To determine the thickness of a film with (11-20) faces at which W2SiC (P-6m2) attains a work function of 4.249 eV, within 0.008 eV, a series of PBEsol calculations was carried out in SIESTA. Calculations are available only at 5.9, 7.4, 8.9 and 10.4 Å, so the search is confined to these settings.

A first run at 5.9 Å produces 4.105 eV. With the first run placed at one end of the range of settings and its result too low, the remaining candidates all lay on one side, and the following run, at 7.4 Å, gave 4.233 eV. Since the change was in the right direction but too small, a run at 10.4 Å follows, which gives 4.273 eV. As the target lies between the results for 7.4 Å and 10.4 Å, the intermediate setting 8.9 Å was calculated, with the result 4.253 eV. That result falls within the tolerance, which brought the search to an end.